In this section I look for the strain along [010] under uniaxial stress that brings the volume per atom of SiGeN2O (Cm) to 13.202 Å³, within 0.010 Å³, with calculations done in MACE 0.3.16 at the MACE-MPA-0 level. Only the settings 0, +1, +2 and +3 % were available for the runs.

Starting at 0 %, the calculation returns 13.131 Å³. It is known that stretching a crystal usually gives it more volume. As the current value was too low, this pointed towards +2 %, and that run returned 13.270 Å³. From a linear estimate based on the last two runs, the target should be reached at about +1.0 %. Running at the nearest available setting, +1 %, gives 13.200 Å³. Finally, +1 % gives 13.200 Å³, meeting the target of 13.202 Å³ after three runs.